The band gap of crystals that contain indium and a search for a target value

There are 10 crystals that contain indium to choose from. The aim is a band gap of 0.22 eV, within 0.04 eV. Candidates are calculated one after the other with rSCAN in GPAW. Before these calculations, the structures were relaxed with another method. That method was PBE.

Before the search, the mean atomic mass is known for all candidates. Here are the values.

```
candidate            mean atomic mass (u)
Ga2In2AsP3 (R3m)                       67
LaIn3 (Cu3Au type)                    121
BaNaGaIn2P4 (P-42m)                    65
MgIn2S4 (spinel)                       55
InBN2 (P3m1)                           38
InCuTe2 (C2/m)                        108
Cr4InCuS8 (F-43m)                      46
ZnIn4SiN6 (Cm)                         53
InTlBi2 (P4/mmm)                      184
Ga2In2SbAs2P (C2)                      84
```

We use a rule from earlier results for crystals that contain indium. In these crystals, the band gap mostly falls as the mean atomic mass rises. So a higher mean atomic mass points to a smaller band gap. The first crystal tried is MgIn2S4. The result is 2.16 eV. This is above the target. A higher mean atomic mass should help. InTlBi2 has a mean atomic mass of 184 u, and its result is 0.00 eV. The value lies below the target. So the next candidate should have a lower mean atomic mass. We take LaIn3, whose mean atomic mass is 121 u. The result is 0.00 eV. Since the result is too low, the next candidate has a lower mean atomic mass. It is InCuTe2, whose mean atomic mass is 108 u. The calculation gives 0.00 eV. This is below the target. A lower mean atomic mass should help. Ga2In2SbAs2P has a mean atomic mass of 84 u, and its result is 0.21 eV. This crystal meets the target within the tolerance. No further candidates are needed.